The pressure at which the lattice parameter c of Hf3TiO8 (I-42m) reaches 10.0646 Å, within 0.0100 Å, is sought. It is determined by calculations with PBEsol in VASP. Only the settings 0, 4, 8, 12 and 16 GPa can be used for runs.

Starting at 0 GPa, the calculation yields 10.2938 Å. A value that is too high has been obtained up to this point. Given that pressure usually shortens the lattice parameters, the next run is made at 4 GPa. The result is 10.2090 Å. On a straight line through the last two results the target lies near 10.8 GPa. This is approximated by 12 GPa, which gives 10.0648 Å. The tolerance is met, and no further runs are needed. In all, three runs were made.